Here we look for a crystal among 8 crystals of space group Fdd2 with a band gap of 4.482 eV, within 0.100 eV, calculating the band gap with HSE06@PBE in GPAW candidate by candidate. Before these calculations, all structures had been relaxed with PBEsol.

Below is the mean atomic mass of each candidate, known beforehand.

| candidate | mean atomic mass (u) |
|---|---|
| As2O5 | 32.8 |
| NaLiH4N2 | 7.7 |
| ZrP2S6 | 38.4 |
| P2O5 | 20.3 |
| Sr3As4 | 80.4 |
| Cs2Te | 131.1 |
| ZrSiN2F2 | 30.9 |
| Sr3P4 | 55.3 |

The choice here is guided by earlier results for crystals of space group Fdd2, where a higher mean atomic mass has mostly come with a smaller band gap.

The first crystal calculated is As2O5. Its band gap is 4.032 eV. The value falls short, so the search turns to P2O5, whose mean atomic mass is lower at 20.3 u. Its result is 7.604 eV. A linear estimate based on the last two results gives a mean atomic mass of about 31.2 u. Since ZrSiN2F2 is nearest among those left, at 30.9 u, it is calculated next and gives 4.534 eV. ZrSiN2F2 meets the target with 4.534 eV, after three runs in all.